### Which of the crystals that contain oxygen reaches the wanted band gap?

We search 14 crystals that contain oxygen for one with a band gap of 2.22 eV, within 0.20 eV, and calculate the band gap with MVS in VASP for one candidate at a time. The crystal structures come from an earlier relaxation with r2SCAN. For every candidate, the mean atomic mass is known in advance. The table lists it.

```json
[
  {"candidate": "SiO2 (Fd-3m)", "mean atomic mass (u)": 20.03},
  {"candidate": "Si2GeO6 (C2)", "mean atomic mass (u)": 24.98},
  {"candidate": "MgGeO3 (Cmcm)", "mean atomic mass (u)": 28.99},
  {"candidate": "Si3SnO8 (P-4m2)", "mean atomic mass (u)": 27.58},
  {"candidate": "Ag3AsO4 (R3c)", "mean atomic mass (u)": 57.82},
  {"candidate": "WSiO4 (Pmm2)", "mean atomic mass (u)": 45.99},
  {"candidate": "Ti6O (P-31m)", "mean atomic mass (u)": 43.31},
  {"candidate": "Mg2SnO4 (Imma)", "mean atomic mass (u)": 33.05},
  {"candidate": "SrCaO2 (P4/mmm)", "mean atomic mass (u)": 39.92},
  {"candidate": "SrTiO3 (I4/mcm)", "mean atomic mass (u)": 36.70},
  {"candidate": "SrBi2O6 (P-31m)", "mean atomic mass (u)": 66.84},
  {"candidate": "AlBiO3 (R3c)", "mean atomic mass (u)": 56.79},
  {"candidate": "SrCaO2 (R-3m)", "mean atomic mass (u)": 39.92},
  {"candidate": "CaAlNO (Pmc2_1)", "mean atomic mass (u)": 24.27}
]
```

For crystals that contain oxygen, earlier results show that the band gap mostly falls as the mean atomic mass rises, with a higher mean atomic mass giving a smaller band gap. This steers the search.

We start with SiO2, which gives 6.61 eV.

Too high. We therefore turn to WSiO4, whose mean atomic mass is higher at 45.99 u, and obtain 0.00 eV.

By linear estimate from the last two results, the target lies near a mean atomic mass of 37.27 u. The closest remaining candidate, SrTiO3 at 36.70 u, gives 2.34 eV.

This crystal is the one the search looks for, so it ends here.